What biaxial strain in the (100) plane puts the maximum zone-centre phonon frequency without LO shift of Al2CuRu (P4/mmm) at 397 cm⁻¹? Within 2 cm⁻¹ is good enough. We try settings one by one with PBE in GPAW 26.7.0. We can't pick any setting we like. We can run at -3, -2, -1 and 0 %, and only there.

We start at −3 %. That gives 430 cm⁻¹. The first run used the extreme setting. Its value came out too high. That leaves one direction. We try −1 % and get 409 cm⁻¹. Put a straight line through those two points. The target sits at roughly +0.1 %. We run 0 %, the nearest setting, and get 398 cm⁻¹. That is inside the tolerance. We end the search after three runs.

The table below lists every run so far, in order.

\begin{tabular}{lr}
\hline
strain (\%) & max. phonon at Γ, no LO shift (cm⁻¹) \\
\hline
-3 & 430 \\
-1 & 409 \\
0 & 398 \\
\hline
\end{tabular}